**Finding a target ionisation energy among films that contain cadmium**

The aim was to find, among 9 films that contain cadmium, one whose ionisation energy is 4.173 eV to within 0.040 eV. I used PBE in CP2K and calculated one candidate at a time. The structures used here were relaxed beforehand with PBEsol.

Values of the band gap from earlier calculations are available for all candidates. They are listed here.

```
candidate,crystal structure,film,band gap (eV)
CdPb3Te4(100),C2/m,7.3 Å,0.3
ZnCdSeS(11-20),P3m1,4.0 Å,2.6
Cd2PbS3(100),Imm2,4.2 Å,2.5
HgCdTe2(11-20),P3m1,9.2 Å,1.3
Cd2SnTeSe2(11-20),P3m1,4.2 Å,2.0
V2CdO6(010),C2/m,7.1 Å,2.3
Mg2CdO3(010),Immm,4.4 Å,1.8
Zn2CdTe3(100),I-4m2,11.0 Å,1.6
ZnCdO2(11-20),R3m,10.1 Å,0.7
```

Among films that contain cadmium, earlier results show that those with a larger band gap mostly have a higher ionisation energy. I used this to guide the choice.

I started with Cd2SnTeSe2(11-20), which gives 5.346 eV. The result lies above the target, so the next candidate was ZnCdO2(11-20), with a smaller band gap of 0.7 eV. Its result is 5.675 eV. Here the result for ZnCdO2(11-20) went against the rule of thumb, away from the target. Since the band gap does not settle it, the search continues. Since the result is too high, the next candidate has a smaller band gap. I chose CdPb3Te4(100) (0.3 eV), which gives 4.155 eV. This crystal is the one I was looking for.